The question was at which strain along [001] under uniaxial stress the volume per atom of ReMoO6 (P4mm) came to 13.85 Å³, within 0.01 Å³. This was answered by PET-OMat-S calculations in UPET. We could run the calculations at -1, 0, +1 and +2 %, and at no other settings.

The first run, at +2 %, gave 14.00 Å³. So far the result was too high. It is known that stretching a crystal usually gives it more volume. On that basis +1 % was chosen next. It gave 13.91 Å³. The last two results, joined by a straight line, put the target near +0.3 %. The next run was at 0 %, the closest available, and gave 13.85 Å³. This result was close enough to the target of 13.85 Å³, within the tolerance, and the search was finished.

The full list of runs, in order of execution, is given below.

```
strain (%)	volume per atom (Å³)
2	14.00
1	13.91
0	13.85
```